### Choosing the pressure for a wanted density of SrO (rock salt)

Which pressure brings the density of SrO (rock salt) to 5.0 g/cm³, within 0.1 g/cm³? r2SCAN calculations in VASP 6.6.1 give the answer. We can run at 0, 5, 10 and 20 GPa only.

The search starts at 20 GPa, which gives 5.8 g/cm³. Because pressure raises the density, a value that is too high points to 10 GPa as the next setting. It gives 5.4 g/cm³.

A straight line through the two latest runs hits the target at about 0.0 GPa. At 0 GPa, the nearest available setting, the result is 5.0 g/cm³. That is close enough to the target of 5.0 g/cm³, and the search stops after three runs.